Goal: among 9 crystals of three elements, one with a formation energy of -1.0486 eV/atom, within 0.0400 eV/atom. The formation energy is calculated per candidate with LDA in CP2K 2026.2. Earlier calculations give the volume per atom for every candidate. These values are collected in the following table.

| candidate | structure | volume per atom (Å³) |
|---|---|---|
| ZnSn3O4 | Amm2 | 16.684 |
| InBN2 | P-4m2 | 9.774 |
| SiC3O8 | C2 | 8.296 |
| AlGa4Sb5 | Imm2 | 27.909 |
| Mg5ZnSe6 | C2/m | 19.796 |
| Ga2SeS | R3m | 22.150 |
| Al2PN | P-4m2 | 14.324 |
| Ga2InP3 | P3m1 | 21.402 |
| In6As5P | P3m1 | 27.187 |

Among crystals of three elements, a larger volume per atom has mostly gone with a higher formation energy in earlier results. The search uses this to choose candidates.

First we calculate SiC3O8: the formation energy is -1.5948 eV/atom. Since the value is below the target, the next choice is ZnSn3O4, whose volume per atom is larger at 16.684 Å³. The result is -1.3250 eV/atom. The last two results, joined by a straight line, point to a volume per atom near 25.277 Å³. Running In6As5P, whose volume per atom of 27.187 Å³ is the nearest among those left, gives -0.2070 eV/atom. A straight line through the last two results puts the target at a volume per atom of about 19.281 Å³. Of those left, Mg5ZnSe6 comes nearest (19.796 Å³), and it gives -1.0695 eV/atom. The result matches the target of -1.0486 eV/atom, so this is the crystal sought. The search ends after four runs.